Matching a wanted minimum direct gap across crystals that contain hydrogen

The task is to find, among 8 crystals that contain hydrogen, a crystal whose minimum direct gap is 5.9 eV within 0.1 eV. Each candidate is calculated in turn with DD-r2SCANH, using VASP. All calculations start from structures that had been relaxed with HSE06+D3.

The table below lists the mean atomic mass of every candidate, known beforehand.

| candidate | structure | mean atomic mass (u) |
|---|---|---|
| H2C7S6 | P-1 | 19 |
| H4SeCN2 | P2_12_12 | 15 |
| TeH5C5N3 | P-1 | 17 |
| H5C5SN3 | P-1 | 10 |
| H4C9N2O | C2/m | 10 |
| SnH9C3Cl | P2_1/m | 14 |
| H4SeCN2 | Pmc2_1 | 15 |
| H5C5N3O | P-1 | 9 |

The choice of candidate rests on a trend from earlier results for crystals that contain hydrogen. Those with a higher mean atomic mass mostly show a smaller minimum direct gap.

1. First comes H4C9N2O, whose minimum direct gap is 4.0 eV.
2. This is too low, so the next candidate has a lower mean atomic mass: H5C5N3O, at 9 u. It gives 5.9 eV.

The match is within the tolerance, so the search over crystals is complete.